Finding the biaxial strain in the (001) plane at which WMoO6 (P2_1/m) reaches a chosen volume per atom

For WMoO6 (P2_1/m), we look for the biaxial strain in the (001) plane that brings the volume per atom to 14.37 Å³, allowing a tolerance of 0.01 Å³. Each run is a calculation with SevenNet-0 in SevenNet. The calculations are limited to a fixed set of settings, namely -1.5, -1, -0.5 and 0 %, and no values in between are available.

A first run at 0 % yields 14.53 Å³. The value so far is too high. Since stretching a crystal usually gives it more volume, the next setting should lie on the side this indicates, and so we take −0.5 %, which gives 14.45 Å³. Treating the last two runs as lying on a straight line, the target falls at about −1.00 %. At −1 %, the nearest available setting, we find 14.37 Å³. The result is close enough to the target of 14.37 Å³, and no further runs are needed.